The search covers 10 crystals that contain selenium, looking for a maximum zone-centre phonon frequency without LO shift of 289.57 cm⁻¹ give or take 6.00 cm⁻¹. Each candidate is calculated in turn, with PBEsol+D3(BJ) in SIESTA 5.4.2. Values of volume per atom for the candidates come from earlier calculations and are given below.

```
candidate,volume per atom (Å³)
Cs4SeS4 (P-43m),34.9
In4Se3S (P3m1),27.1
PbSe (zinc blende),39.1
Ga2TeSe (R3m),26.1
MgCd4Se5 (I-4m2),27.5
Hg2SeS (P3m1),26.7
Bi2SeO2 (I4/mmm),18.0
Mg4CdSe3S2 (I-4m2),24.9
Hg5SeS4 (I-4m2),25.5
Zn3HgTe2Se2 (P3m1),26.6
```

Earlier results for crystals that contain selenium show that those with a larger volume per atom mostly have a lower maximum zone-centre phonon frequency without LO shift. This guides the choice here, though the rule is drawn from crystals that contain selenium only.

The first candidate is Bi2SeO2, with a maximum zone-centre phonon frequency without LO shift of 464.15 cm⁻¹. Since the value is too high, MgCd4Se5 is chosen for its larger volume per atom of 27.5 Å³. Its result is 315.21 cm⁻¹. Above the target, so the search moves to a larger volume per atom. Cs4SeS4, with 34.9 Å³, gives 288.26 cm⁻¹. The crystal matches the target of 289.57 cm⁻¹, so no further crystals need checking.